Search for the biaxial strain in the (001) plane that yields a target volume per atom in InB3N4 (P-43m)

This search addresses the biaxial strain in the (001) plane at which InB3N4 (P-43m) attains a volume per atom of 8.04 Å³ (tolerance 0.01 Å³), using Quantum ESPRESSO 7.5 at the PBEsol level. No settings other than -0.75, 0, +0.75 and +1.5 % were available for the calculations.

A value of 8.10 Å³ results from the initial calculation at +1.5 %.

+0.75 % was tried next, because the value so far was too high and stretching a crystal usually gives it more volume. It gave 8.04 Å³.

With this value, the target of 8.04 Å³ is reached within the tolerance after two runs, and the search was stopped.